Using LDA in CP2K, I calculate the formation energy of one candidate at a time, looking among 16 crystals that contain cadmium for a value of −2.1148 eV/atom within 0.0800 eV/atom. For guidance, here is the mean atomic mass of each candidate, known beforehand.

| candidate | mean atomic mass (u) |
|---|---|
| Al3Cd5 (F222) | 80.37 |
| MgCd2HgO4 (R3m) | 64.21 |
| Cd4PbTe4Se (R3m) | 124.62 |
| CdSiAs2 (I-42d) | 72.58 |
| Cd4TeS3 (Pmm2) | 84.18 |
| Cd6As3P (R-3m) | 93.02 |
| Mg2Cd3O5 (Cm) | 46.58 |
| V2Cd2O7 (C2/m) | 39.88 |
| Ga2CdO4 (spinel) | 45.12 |
| Cd6Te5Se (P3m1) | 115.95 |
| Zn3Cd3SeS5 (P3m1) | 64.39 |
| Zn5CdO6 (P3m1) | 44.61 |
| CdSn5Se6 (Cmm2) | 98.32 |
| Mg3Cd5Te6Se2 (R3m) | 97.41 |
| CdSnAs2 (R3m) | 95.24 |
| CsYCdN2 (P-4m2) | 72.45 |

Earlier results for crystals that contain cadmium show that those with a higher mean atomic mass mostly have a higher formation energy. I use this to guide the choice.

The first candidate is CdSiAs2, and its formation energy comes out as −0.0970 eV/atom. Above the target, so the next candidate should have a lower mean atomic mass. V2Cd2O7, at 39.88 u, gives −2.1322 eV/atom. The result is close enough to −2.1148 eV/atom. I take this crystal as the answer.